Finding the pressure at which TiSi (Pnma) reaches a set lattice parameter a

For TiSi (Pnma), the lattice parameter a depends on the pressure. Runs with PBE in VASP 6.6.1 find the pressure that gives 6.5268 Å, within 0.0100 Å. Only the settings 0, 5, 10 and 20 GPa can be computed.

At 5 GPa, the first run gives 6.4478 Å.

Result so far: too low. From physics, pressure usually shortens the lattice parameters. The search therefore continues with 0 GPa, which gives 6.5336 Å.

This matches 6.5268 Å within the tolerance. The search stops after two runs.